## Identification among crystals that contain sodium of a crystal with a given entropy at 298 K

The aim is to identify, among 10 crystals that contain sodium, one whose entropy at 298 K equals 37 J/(K·mol of atoms) within 1 J/(K·mol of atoms). Each candidate is calculated separately in UPET using PET-OMAD-S.

Previous calculations give the following values of the mean nearest-neighbour distance for the candidates.

| candidate | mean nearest-neighbour distance (Å) |
|---|---|
| NaYO2 (R-3m) | 2.337 |
| NaYSe2 (R-3m) | 2.886 |
| NaAg3Cl4 (Pm-3m) | 2.736 |
| NaRhO2 (R-3m) | 2.139 |
| NaBiS2 (R-3m) | 2.842 |
| NaYS2 (R-3m) | 2.766 |
| KNa3O2 (Pn-3m) | 2.513 |
| KNa3Mg4Sb4 (I4mm) | 3.017 |
| Na4Mg3ZnAs4 (I-42m) | 2.757 |
| NaTiS2 (R-3m) | 2.540 |

The search is guided by earlier results for crystals that contain sodium: in these, a larger mean nearest-neighbour distance is mostly accompanied by a higher entropy at 298 K. NaRhO2 is taken as the starting candidate, and its entropy at 298 K is found to be 18 J/(K·mol of atoms). This lies below the target. With its larger mean nearest-neighbour distance of 2.766 Å, NaYS2 is calculated next and gives 31 J/(K·mol of atoms). With the value too low, KNa3Mg4Sb4 is chosen next for its larger mean nearest-neighbour distance of 3.017 Å. The calculation returns 39 J/(K·mol of atoms). A linear estimate from the two most recent results places the target near a mean nearest-neighbour distance of 2.954 Å. The closest remaining candidate is NaYSe2 (2.886 Å), which yields 38 J/(K·mol of atoms). The deviation from the target is within the tolerance, which identifies this crystal as the one sought.